**Selecting among crystals of space group Cmmm by Drude plasma energy**

The search asks which of 11 crystals of space group Cmmm has a Drude plasma energy of 7.097 eV, within 0.060 eV. The Drude plasma energy is calculated with PBEsol in VASP 6.6.1, one candidate at a time. The table below shows the volume per atom of every candidate, as known from earlier calculations.

```
candidate  volume per atom (Å³)
FeNi3                    10.587
Fe2CoPt                  12.240
WMo                      15.539
Ni3Pt                    11.741
TiMo3                    15.363
Co3Pd                    11.594
NbWSi4                   13.879
TaWMo4                   15.752
TiCo2Mo                  12.480
AlMo                     14.946
TiTaMo4                  15.668
```

Among crystals of space group Cmmm, earlier results indicate that a larger volume per atom mostly goes with a higher Drude plasma energy, so the search was steered by the volume per atom of each candidate. The first candidate is TiTaMo4, which gives 6.739 eV. To bring the value up, the search turns to TaWMo4, which has a larger volume per atom of 15.752 Å³. Its result is 7.077 eV. The target is met by TaWMo4, with 7.077 eV. This took two runs in all.